The aim is to find the pressure at which the mean nearest-neighbour distance of Si2Ge5Sn (R3m) comes to 2.4373 Å, within 0.0030 Å, using PBE calculations in CP2K 2026.2. The accessible settings are limited to 0, 1.5, 3 and 4.5 GPa, and no intermediate values can be run.

At 4.5 GPa, the first run gives 2.4229 Å. At this stage the value is too low. Given that pressure usually brings the atoms closer together, 3 GPa is the setting to try next, and it gives 2.4381 Å. After two runs, the search ends at 3 GPa, where the result of 2.4381 Å meets the target of 2.4373 Å. By interpolation, the setting for exactly 2.4373 Å is about 3.08 GPa.